Using LAK in VASP 6.6.1, we calculate the mean nearest-neighbour distance of 12 crystals of space group Pm-3m one at a time until one reaches 2.32 Å, within 0.03 Å.

For each candidate, the table gives the known mean atomic mass.

| candidate | mean atomic mass (u) |
|---|---|
| La3MgO | 91.4 |
| Ba4TeSe3 | 114.2 |
| Mg4SeO3 | 28.0 |
| Ca3InO | 50.2 |
| Ta3AlC | 116.4 |
| Ca3GeN | 41.4 |
| Sc3ZrN4 | 35.3 |
| Ca3SiN | 32.5 |
| Sr3InO | 78.7 |
| Sr3BiN | 97.2 |
| Ba3SnO | 109.3 |
| Ba3InO | 108.6 |

Among crystals of space group Pm-3m, a higher mean atomic mass mostly goes with a larger mean nearest-neighbour distance, according to earlier results. This guides our next pick.

We begin the search with Sr3BiN and obtain 2.86 Å. Since the value lies above the target, we move to a lower mean atomic mass and take Ca3GeN, at 41.4 u. It yields 2.61 Å. The value is too high. Next comes Ca3SiN, whose mean atomic mass of 32.5 u is lower, and it gives 2.60 Å. We need a lower value, so we choose Mg4SeO3, with a lower mean atomic mass of 28.0 u. Its result is 2.33 Å. That value matches the target, 2.32 Å, and the search ends after four runs.